The question was which of 11 crystals that contain silver had a density of states near the Fermi level of 1.39 states/eV per atom, within 0.03 states/eV per atom. The density of states near the Fermi level was calculated for one candidate at a time with revPBE in GPAW 26.7.0. Earlier calculations had provided the mean nearest-neighbour distance for every candidate. These values are given in the following table.

| candidate | structure | mean nearest-neighbour distance (Å) |
|---|---|---|
| ZrZnAgC2 | I-4m2 | 2.146 |
| Zr3Ag | Cu3Au type | 3.132 |
| AgHgO | P4/mmm | 2.317 |
| LiAgO | P4/mmm | 2.125 |
| TiCu2Ag | F-43m | 2.690 |
| AgPtMo6 | Pm-3 | 2.576 |
| AlCu2Ag | F-43m | 2.662 |
| Y2MgAg2Sn | P3m1 | 2.928 |
| Ni2AgSn | F-43m | 2.714 |
| AgAuO | P4/mmm | 2.291 |
| Cu2AgSn | F-43m | 2.801 |

Previous results for crystals that contain silver indicated that the mean nearest-neighbour distance and the density of states near the Fermi level mostly rose together, with a larger mean nearest-neighbour distance usually meaning a higher density of states near the Fermi level. This informed the selection.

First, Y2MgAg2Sn was calculated, with a result of 0.86 states/eV per atom. Since the result was too low, the next candidate was chosen with a larger mean nearest-neighbour distance. This was Zr3Ag (3.132 Å), which gave 1.41 states/eV per atom. The search therefore ended with this crystal, which came within the tolerance of the target.